### Determination of the biaxial strain in the (0001) plane at which Si3Ge2C5 (P3m1) attains a specified in-plane stress

Calculations with PET-OMat-S in UPET are carried out at several values of the biaxial strain in the (0001) plane until the in-plane stress of Si3Ge2C5 (P3m1) lies within 2.0 GPa of 14.3 GPa. Only the settings -3, -1.5, +1.5 and +3 % may be used for the runs.

The first calculation, at +1.5 %, yields 7.2 GPa. Given that more stretching needs more tensile stress, a value that is too low points towards +3 %. The run at that setting gives 13.4 GPa. The result meets the target within the tolerance, and the search stops here, after two runs.